**Which of the crystals with the Heusler structure has the wanted maximum zone-centre phonon frequency without LO shift**

We search 11 crystals with the Heusler structure for one with a maximum zone-centre phonon frequency without LO shift of 160 cm⁻¹, within 10 cm⁻¹. Each candidate is calculated separately with PBEsol in VASP. Each candidate's mean atomic mass is given here:

\begin{tabular}{lr}
\hline
candidate & mean atomic mass (u) \\
\hline
Ag2PdSn & 110 \\
Li2ZnAl & 27 \\
LiIn2Ir & 107 \\
Ba2AgSb & 126 \\
TaFe2W & 119 \\
Ag2AuSn & 133 \\
Mn2MoSi & 58 \\
MnNi2Sb & 74 \\
MgZnPd2 & 76 \\
LiGa2Ir & 85 \\
LiAl2Ir & 63 \\
\hline
\end{tabular}

In crystals with the Heusler structure, a lower maximum zone-centre phonon frequency without LO shift mostly goes with a higher mean atomic mass, according to earlier results. This guides the search. For MgZnPd2, the first candidate, the maximum zone-centre phonon frequency without LO shift is 291 cm⁻¹. Since the result is too high, the next candidate has a higher mean atomic mass: Ag2PdSn, at 110 u, giving 157 cm⁻¹. That matches 160 cm⁻¹. The search ends after two runs.